**The maximum zone-centre phonon frequency without LO shift of crystals of space group P3m1: a targeted search**

This page records a search among 13 crystals of space group P3m1 for a maximum zone-centre phonon frequency without LO shift of 188.00 cm⁻¹ (tolerance 30.00 cm⁻¹). Each candidate was calculated individually with PET-OMat-S as implemented in UPET.

The table below lists the mean atomic mass of each candidate, which is already known.

| candidate | mean atomic mass (u) |
|---|---|
| Al2Co5Cu | 51.5 |
| Al6SbN5 | 29.5 |
| TaNbW | 152.6 |
| AlIn7Sb5N3 | 92.6 |
| Si3Sn2C5 | 38.2 |
| Mg2CdHg3O6 | 71.6 |
| FeRhBiAs | 110.7 |
| Ni2AgRh | 82.0 |
| Fe2NiPt | 91.4 |
| HfCrCN | 64.1 |
| YAlP2 | 44.5 |
| MnMoH | 50.6 |
| Co9Cu5 | 60.6 |

Within crystals of space group P3m1, the mean atomic mass and the maximum zone-centre phonon frequency without LO shift have mostly moved in opposite directions in earlier results, those with a higher mean atomic mass having a lower maximum zone-centre phonon frequency without LO shift. The next candidate is chosen accordingly. The value obtained for Al6SbN5, the starting candidate, is 796.20 cm⁻¹. The value lies above the target. FeRhBiAs, whose mean atomic mass is higher at 110.7 u, is therefore calculated next and gives 230.52 cm⁻¹. To lower the result, a candidate with a higher mean atomic mass is needed. TaNbW, at 152.6 u, gives 186.09 cm⁻¹. For TaNbW, the value of 186.09 cm⁻¹ is close enough to 188.00 cm⁻¹, and the search is complete.